Which of 10 crystals that contain carbon has a formation energy of 0.3592 eV/atom, within 0.0500 eV/atom? This is answered by calculating the formation energy of one candidate at a time, with r2SCAN in VASP.

The table below lists the volume per atom of each candidate, taken from earlier calculations.

```
candidate            volume per atom (Å³)
TiNbCN (Pmm2)                      10.789
Si3Ge2PbC2 (Cmm2)                  16.857
Mg2Co3Pt3C2 (P-4m2)                12.845
CaC2 (C2/m)                        16.239
GeSn6C5 (P31m)                     17.786
TiTa2VC4 (P4/mmm)                  10.448
V2AlC (P6_3/mmc)                   11.836
Hf2TiCN2 (I4/mmm)                  11.209
GePbCO (P3m1)                      16.523
Cr3C (Pnma)                         9.547
```

For crystals that contain carbon, the volume per atom and the formation energy have mostly risen together in earlier results. Those with a larger volume per atom tend to have a higher formation energy, and this guides the choice.

V2AlC is calculated first, with a result of -0.6186 eV/atom.

The last result is too low, so a crystal with a larger volume per atom is next: CaC2, whose volume per atom is 16.239 Å³. It gives -0.2168 eV/atom.

That is below the target. The next candidate therefore has a larger volume per atom: GeSn6C5, at 17.786 Å³, which gives 0.6969 eV/atom.

Drawing a straight line through the last two points gives a volume per atom of roughly 17.214 Å³ for the target, and the nearest remaining candidate, Si3Ge2PbC2 (16.857 Å³), yields 0.4540 eV/atom.

By a linear estimate from the last two results, the target corresponds to a volume per atom near 16.494 Å³. The closest remaining candidate is GePbCO (16.523 Å³), which yields 0.3902 eV/atom.

This crystal fits the search, and no further candidates are needed.